**WO3 (ReO3 type): reaching a target transverse strain by varying the strain along [111] under uniaxial stress**

We vary the strain along [111] under uniaxial stress for WO3 (ReO3 type). The goal is a transverse strain of 0.6 %, within 0.1 %. The calculations use PBE in VASP. The runs are limited to -3, -1.5, +1.5 and +3 %.

At +3 %, the first run gives −1.1 %. So far the result is too low. Since a crystal that is stretched in one direction usually shrinks across it, we move to −1.5 %. The result is 0.6 %. The result agrees with 0.6 % within the tolerance. The search ends after two runs.